Search over biaxial strain in the (10-10) plane for a target density of Si3Ge2Sn (P3m1)

For Si3Ge2Sn (P3m1), the question is which biaxial strain in the (10-10) plane gives a density of 4.187 g/cm³ within 0.010 g/cm³. Each run is a PBEsol calculation in VASP. The answer is limited to the computed settings, which are -2.4, -1.2, 0, +1.2 and +2.4 %.

First run: +1.2 %, giving 4.117 g/cm³. The value so far is too low. Since stretching a crystal usually lowers its density, the next run uses 0 %, which gives 4.180 g/cm³. This value is close enough to 4.187 g/cm³, so no further runs are needed. Total: two runs.